Question: at which strain along [110] under uniaxial stress does the electronic permittivity of SiC (zinc blende) reach 7.04, within 0.01? We answer this with PBE calculations in VASP. Runs are only possible at -3, -1.5, 0, +1.5 and +3 %.

The search begins at +3 %, with a result of 7.09. The opening run used one end of the settings. Its value is above what we want. Only the settings on one side can help now. With +1.5 %, the result is 7.04. That is close enough to 7.04. We stop after two runs.